Screening films that contain gallium by ionisation energy

We look for a crystal with an ionisation energy of 7.008 eV, within 0.080 eV. There are 9 films that contain gallium to choose from. Each candidate is calculated on its own, with r2SCAN+D3(BJ) in the unnamed code. The structures used here come from an earlier relaxation with r2SCAN, which is another method. We already know the band gap of every candidate from earlier calculations:

| candidate | crystal structure | film | band gap (eV) |
|---|---|---|---|
| LuGaO3(11-20) | R3c | 10.8 Å | 3.37 |
| Sr2GaSbO6(100) | I4/m | 5.5 Å | 2.51 |
| ScGa3C3(11-20) | P-6m2 | 8.6 Å | 0.55 |
| AlGa3P2N2(010) | Cm | 8.8 Å | 1.72 |
| GaIn5N6(10-10) | P31m | 15.6 Å | 0.54 |
| AlGaIn2Sb4(010) | Cm | 6.8 Å | 0.37 |
| Ga3InSb2As2(11-20) | P3m1 | 10.7 Å | 0.89 |
| Al2Ga2GeO8(001) | C2/m | 7.6 Å | 2.00 |
| Ga2O3(001) | C2/m | 5.6 Å | 2.05 |

This rule holds for films that contain gallium in earlier results: if the band gap is larger, the ionisation energy is mostly higher too. It guides the search.

For GaIn5N6(10-10), the first candidate, the ionisation energy is 5.343 eV. Too low. We move to a larger band gap and choose Ga2O3(001), whose band gap is 2.05 eV. The result is 7.059 eV. The search ends here, after two runs. This is the crystal we looked for.